For WTeS (R3m), we want the biaxial strain in the (0001) plane at which its minimum direct gap equals 1.436 eV within 0.005 eV. Runs with rev-vdW-DF2 in Quantum ESPRESSO settle this. The settings available for the runs were -1.5, -1, -0.5 and 0 %, and no others.

The search begins at 0 %, with a result of 1.504 eV. Because the starting setting was already at the edge of the range, a result that is too high leaves the search with only one direction to move in. Trying −1 % next gives 1.434 eV. The result at −1 %, 1.434 eV, is close enough to 1.436 eV, and the search ends after two runs.